We search among 14 crystals of three elements for one with a Young's modulus of 87.14 GPa within 10.00 GPa, computing one candidate at a time with PBEsol in VASP 6.6.1. Before the search starts, we list the volume per atom of each candidate from earlier calculations.

```
candidate         structure  volume per atom (Å³)
Mg2SnO4              spinel                 11.28
ZrZn2Al              P4/mmm                 16.22
AlIn3P4                P3m1                 24.08
YGaRh3     cubic perovskite                 18.34
Zr2RuN             P6_3/mmc                 14.78
LaLu3S4               Pm-3m                 20.36
ThCs2F6               P-62m                 18.88
Cu3Pd3Sn2             P-6m2                 14.90
CaSO4                 F-43m                 25.21
MgCd3O4               Pm-3m                 12.38
Al2CO                 I-42d                 11.22
Al2RhRu              P4/mmm                 13.12
GaIn2Sb3               Imm2                 32.52
TaNbB2                 Amm2                 11.16
```

Among crystals of three elements, a larger volume per atom has mostly gone together with a lower Young's modulus in earlier results, and the search makes use of this. We begin with Zr2RuN and find 225.60 GPa. Since the result is too high, we go to a larger volume per atom: LaLu3S4, at 20.36 Å³, gives 112.51 GPa. A linear estimate from the last two results places the target near a volume per atom of 21.61 Å³. We take AlIn3P4, the closest remaining candidate at 24.08 Å³, and obtain 88.08 GPa. This crystal is the one the search looks for, and the search ends after three runs.